### Picking one of the crystals that contain selenium by its mean nearest-neighbour distance

The task is to find which of 16 crystals that contain selenium reaches a mean nearest-neighbour distance of 2.374 Å ±0.020 Å. Candidates are run one by one with SevenNet-0+D3(BJ) in SevenNet. Each candidate's mean atomic mass is known in advance:

```
candidate,mean atomic mass (u)
Bi2Sb2TeSe2S3 (Pm),104.32
ZrHfSe4 (I4_1/a),97.60
GaCuSe2 (I-42d),72.80
Zn4TeSeS2 (P3m1),66.53
Bi5AsTe3Se3 (P3m1),144.96
ZrHfSe4 (I-4m2),97.60
MgHg3Se4 (Pm),117.74
CdPSe3 (R-3),76.06
GaInSeS2 (Cmc2_1),65.53
Bi2Te2Se (R-3m),150.43
WSeS (Cm),98.29
Ru2SnSeS2 (Pc),77.32
GaSe (P6_3mc),74.35
Al4Se3S (P3m1),47.11
Hg5SeS4 (Imm2),121.02
ZrSe2 (P4_2/nmc),83.06
```

Earlier results for crystals that contain selenium show that a higher mean atomic mass mostly goes with a larger mean nearest-neighbour distance, which guides the choice here.

I started with Hg5SeS4. Its mean nearest-neighbour distance comes out as 2.572 Å.

Above the target. A lower mean atomic mass is tried with ZrHfSe4 (I-4m2) (97.60 u), which gives 2.647 Å.

That went against the rule of thumb: ZrHfSe4 (I-4m2) is further from the target, so more than the mean atomic mass matters. Since the value is too high, the next candidate is GaInSeS2, whose mean atomic mass is lower (65.53 u). Result: 2.368 Å.

So this one matches 2.374 Å, and the search ends here.